**ZrHfSe4 (single layer): lattice parameter a controlled by share of Se replaced by S**

The lattice parameter a of ZrHfSe4 (single layer) is to be brought to 3.79 Å, within 0.01 Å, by varying the share of Se replaced by S. Each run is a PBE calculation in VASP. The accessible settings are limited to 0, 37.5, 62.5, 75 and 100 %.

Starting at 37.5 %, the result is 3.74 Å. The result falls short of the target. A second run, at 0 %, shows the direction and gives 3.79 Å. That is within the tolerance. The search stops here, after two runs.